## The transverse strain of TiSi (Pnma) as a function of the strain along [010] under uniaxial stress

Using the unnamed code with r2SCAN, runs at several settings were made to find the strain along [010] under uniaxial stress at which the transverse strain of TiSi (Pnma) is 0.278 %, within 0.030 %. Only the settings -1, -0.5, +0.5 and +1 % were available for the runs.

At -0.5 %, the first calculation gives 0.143 %.

It is known that a crystal that is stretched in one direction usually shrinks across it. As the current value was too low, this pointed towards -1 %, and that run returned 0.293 %. Since this result lies within the tolerance, the search was complete after two runs.